# Searching among crystals that contain aluminium for a particular effective electron mass

Among 15 crystals that contain aluminium, I looked for an effective electron mass of 0.45 mₑ to within 0.02 mₑ, calculating one candidate at a time with LDA in SIESTA. The geometries were relaxed beforehand, using PBE+D3(BJ). I started from earlier calculations, which provide the minimum direct gap of every candidate, as listed below.

```
candidate,minimum direct gap (eV)
AlAuSe2 (Pmn2_1),0.345
Al4Se3S (P3m1),2.098
ScAlTeSe2 (R3m),1.397
Al2SeS (P-6m2),2.267
AlB5P6 (P-6m2),0.658
Al4TeSe2S (P3m1),1.191
Al2InB3N6 (Amm2),1.852
Al2BiPO8 (P222),1.612
AlB4N5 (Fmm2),2.885
Al2SbPO8 (P222),2.836
Al2GaB3N6 (Amm2),3.293
Al2AsPO8 (P222),3.396
AlGaIn2Se3S (P3m1),0.494
ZnAl2SiO6 (P-3m1),0.611
AlB5As6 (P-6m2),0.591
```

Earlier results offer a useful hint for crystals that contain aluminium. Those with a larger minimum direct gap mostly also have a larger effective electron mass, so I chose with that in mind.

1. I started with AlB4N5, which gives 0.76 mₑ.
2. Since the value is too high, I chose Al4TeSe2S, with a minimum direct gap of 1.191 eV, which is smaller. The result is 0.45 mₑ.

With this, the search is over: this crystal is the one I was after.